We want to know at which biaxial strain in the (001) plane the volume per atom of WO3 (ReO3 type) reaches 13.671 Å³, within 0.030 Å³. We answer this with PET-OMAD-S calculations in UPET 0.3.1. Runs are available at -1, -0.5, 0, +0.5 and +1 % and at no other settings.

We begin at 0 % and obtain 13.783 Å³. The value obtained so far is too high. Since stretching a crystal usually gives it more volume, the next run uses −0.5 %, which gives 13.655 Å³. The result is close enough to the target of 13.671 Å³, and no further runs are needed. Interpolation between the runs puts the setting for 13.671 Å³ itself at about −0.438 %.